# Search among crystals that contain titanium for a specified density

The aim of this search is to identify, among 10 crystals that contain titanium, one whose density equals 8.098 g/cm³ to within 0.200 g/cm³. Each candidate was calculated individually with the unnamed plane-wave code at the PBEsol level. The mean atomic mass of each candidate is already known and is listed below.

```
candidate,structure,mean atomic mass (u)
Hf2TiCo3SiGe2,Pm,83.89
Ti3GeO8,Cmmm,28.69
TiVSi4,F222,35.19
MgTi,CsCl type,36.09
Ti2Pb2O5,P4/mmm,65.57
ZrTiO4,P6_3mc,33.85
Hf2Ti4TaNbO16,Imm2,44.93
HfTi2Nb3C3N3,Cm,52.58
TiCo,R-3m,53.40
HfTi3CN3,Amm2,47.02
```

Earlier results for crystals that contain titanium show that those with a higher mean atomic mass mostly have a higher density, and this trend was used to guide the choice of candidates.

For Hf2Ti4TaNbO16, taken first, the result is 6.626 g/cm³.

The result is under the target, so we moved to TiCo, a crystal with a higher mean atomic mass (53.40 u). Its value is 6.814 g/cm³.

As the result falls short of the target, we turned to Ti2Pb2O5, whose mean atomic mass is higher (65.57 u). The calculated value is 8.000 g/cm³.

This crystal meets the requirement, and no further candidates were examined.